# A target lattice parameter a for AlGaBN3 (P3m1): search over the pressure

The task is set for AlGaBN3 (P3m1). At which pressure does its lattice parameter a come to 2.932 Å, within 0.002 Å? Calculations with PBEsol in ABINIT are used to answer this. Available settings: 0, 2.5, 5, 7.5 and 10 GPa. No other settings can be run.

The search is started at 2.5 GPa. The result is 2.956 Å. The present value is too high. The side to search is set by a known relation: pressure usually shortens the lattice parameters. Accordingly 7.5 GPa is used. It yields 2.933 Å. With this, the tolerance is met after two runs. No further runs are made.